### Setting the change in volume per atom of AlCo (CsCl type) through the choice of pressure

Question: at which pressure does the change in volume per atom of AlCo (CsCl type) reach −5.41 %, within 0.20 %? We answer it with calculations using PBEsol in VASP 6.6.1. The available settings are 3, 6, 9 and 12 GPa. There are no runs at any other setting.

At 6 GPa, the result is −2.87 %. Too high, and one run alone gives no direction. At 9 GPa the result is −4.15 %. Draw a straight line through the last two points: it hits the target near 12.0 GPa. We take 12 GPa, the closest setting, and get −5.35 %. That is close enough to −5.41 %, within the tolerance, so the search ends after three runs.

The table lists every run described above, in the order in which they were made.

| pressure (GPa) | change in volume (%) |
|---|---|
| 6 | −2.87 |
| 9 | −4.15 |
| 12 | −5.35 |